The share of Ga replaced by Al at which Ga2Pt (antifluorite) reaches the wanted lattice parameter a

To find the share of Ga replaced by Al at which Ga2Pt (antifluorite) has a lattice parameter a of 5.9315 Å (within 0.0010 Å), I did a series of r2SCAN runs with the unnamed plane-wave code. The calculations can only be run at 0, 12.5, 50, 75 and 100 %.

Starting at 50 %, I obtained 5.9116 Å. Too low, then, though from one point there's no telling which way to go. I therefore did a second run at 12.5 %, which came out at 5.9260 Å. Still short of the target, though heading the right way, so I pushed on to 0 % and got 5.9315 Å. That falls within the tolerance, so no further runs were needed.